Reaching a set volume per atom in V2ZnO6 (C2/m) by varying the biaxial strain in the (010) plane

Which biaxial strain in the (010) plane puts the volume per atom of V2ZnO6 (C2/m) at 11.196 Å³, within 0.040 Å³? Calculations with PET-MAD-S 1.6 in UPET 0.3.1 settle it. Runs are only available at -3, -1.5, 0, +1.5 and +3 %.

Starting at -3 %: 10.576 Å³.

So far the result is too low. Because stretching a crystal usually gives it more volume, the setting moves to -1.5 %, which gives 10.787 Å³.

The last two runs, joined by a straight line, put the target near +1.4 %. The closest available, +1.5 %, gives 11.206 Å³.

This is within the tolerance, and the search is done.